The goal is a mean nearest-neighbour distance of 2.518 Å for Pt10Si2SnPb (Pmmm), within 0.001 Å. We change the shear strain between [100] and [010] and calculate the mean nearest-neighbour distance with PET-OMAD-S, using UPET. The available settings are 0, +1.8, +3.6 and +5.4 %. No other values can be used.

The first run is at 0 %. It gives 2.539 Å. Our first run took an end setting. The value came out too high. So we can only move in one direction. We try +3.6 % and get 2.526 Å. A linear estimate from the last two runs gives about +5.8 %. The nearest setting available is +5.4 %. There we get 2.518 Å. This lies within the tolerance. The search took three runs.